### The effective hole mass of crystals of space group R3m that contain sulfur: selection of a crystal with the wanted value

The search covers 12 crystals of space group R3m that contain sulfur, with a target effective hole mass of 0.369 mₑ and a tolerance of 0.010 mₑ. Calculations are made with PBEsol in VASP 6.6.1, one candidate at a time.

The minimum direct gap of each candidate is known from earlier calculations and is listed below.

| candidate | minimum direct gap (eV) |
|---|---|
| Zn5Te4S | 0.494 |
| Zn7Se2S5 | 1.386 |
| MgCd3Se2S2 | 0.816 |
| LiGaTeS | 1.470 |
| MgZnS2 | 2.367 |
| Mg2Cd5S7 | 1.329 |
| ZnHgS2 | 0.354 |
| Rb2SI3Cl3 | 1.228 |
| CuSbS2 | 1.172 |
| ScTlSeS | 1.197 |
| MgCd3SeS3 | 1.350 |
| Be3CdSe3S | 2.522 |

The choice is guided by a trend seen in earlier results for crystals of space group R3m that contain sulfur: the minimum direct gap and the effective hole mass mostly rise together.

For CuSbS2, the first candidate, the effective hole mass comes out as 0.282 mₑ.

Since the value is too low, Zn7Se2S5 is calculated next for its larger minimum direct gap of 1.386 eV. The result is 0.385 mₑ.

The linear estimate based on the last two results is a minimum direct gap of 1.353 eV. MgCd3SeS3, with 1.350 eV, is the closest candidate left, and 0.367 mₑ is obtained.

The crystal sought is thus identified after three runs.